For AlCuAg (P3m1), the aim is a density of 7.44 g/cm³, within 0.01 g/cm³. The question is what strain along [0001] under uniaxial stress gets there, and PBEsol calculations in GPAW answer it. Not every setting is open to calculation. Runs can be carried out at -2.4, -1.2, 0, +1.2 and +2.4 % only.

A first calculation is made at 0 %. It returns 7.52 g/cm³. The result so far is too high, and physics points the way: stretching a crystal usually lowers its density. Moving accordingly to +1.2 % gives 7.48 g/cm³. Going by a straight line through the last two runs, the target should be near +2.4 %. The nearest setting, +2.4 %, produces 7.44 g/cm³. That meets the target within the tolerance, so no further runs are needed.